### Finding the biaxial strain in the (0001) plane that gives Li4PCl (R-3m) a target band gap

The aim of this search is to find the biaxial strain in the (0001) plane at which the band gap of Li4PCl (R-3m) reaches 2.538 eV, within 0.040 eV. Each run is a GLLB-SC calculation in GPAW 26.7.0. Before these calculations, the structures had been relaxed with a different method, PBEsol. No run can be made at settings other than -4.5, -3, -1.5 and 0 %.

The first run, at -4.5 %, gives 2.238 eV.

Because the first run was made at an extreme setting and came out too low, every remaining choice lies on one side of it. The workflow therefore moves to -1.5 %, and this run returns 2.665 eV.

From the last two runs, a linear estimate puts the target at about -2.4 %. The run is made at -3 %, the nearest available setting, and gives 2.465 eV.

The search ends without a setting inside the tolerance. Between -3 % and -1.5 %, two adjacent settings, the result passes through 2.538 eV, yet neither run is close enough. The nearer one is -3 %, giving 2.465 eV, and a linear estimate puts the target at roughly -2.5 %.